For BeGeAs2 (R3m), we look for the share of As replaced by P that brings the lattice parameter b to 3.787 Å, allowing a deviation of 0.008 Å, and we do so by running PBE calculations in GPAW. In answering this, we are restricted to the settings at which a run can be made, namely 0, 25, 50, 75 and 100 %.

The search opens with a run at 25 %, which gives 3.822 Å. The value is above the target, but from one run alone we cannot tell in which direction to go. A second run at 75 % gives 3.741 Å. Fitting a straight line to the last two points, we expect the target at about 47 %, so the next run is at 50 %, the nearest available setting. It yields 3.782 Å. The result therefore lies close enough to the target of 3.787 Å, and we stop after three runs.